# Looking through crystals that contain sulfur for a set band gap

The task is to find, among 12 crystals that contain sulfur, one with a band gap of 0.65 eV, give or take 0.10 eV. Each candidate is calculated in turn with PBE+D3 in Quantum ESPRESSO 7.5. The geometries used here were relaxed in advance with PBEsol. The mean atomic mass of each candidate is known in advance, as the table shows:

```
candidate          mean atomic mass (u)
Al2S3 (R-3c)                         30
BaSnSO2 (P4/mmm)                     64
Zn4SeS3 (Amm2)                       55
SrLi2SnS4 (I-42m)                    44
Zn3Be2Se2S3 (R3m)                    47
Zn4Te2SeS (Amm2)                     78
CdHgTeS (R3m)                       118
ZnCd3Se3S (Cm)                       84
Zn2TeS (P3m1)                        73
BaSeS (Cc)                           83
Ga2HgS4 (Ama2)                       67
Cd6TeSe3S2 (P31m)                    92
```

Past calculations on crystals that contain sulfur point to a trend. A higher mean atomic mass mostly comes with a smaller band gap. This guides the choice of candidates.

We start with Zn4Te2SeS. The calculation gives 0.95 eV. That is too high, so the next candidate should have a higher mean atomic mass. The choice is BaSeS, whose mean atomic mass is 83 u. It gives 0.99 eV. The guide misleads here. The result for BaSeS moved away from the target, showing that the mean atomic mass is not everything. We keep going. To bring the value down, we choose a higher mean atomic mass. ZnCd3Se3S has 84 u and gives 0.67 eV. It lies within the tolerance, so this is the crystal that was sought. The search took three runs.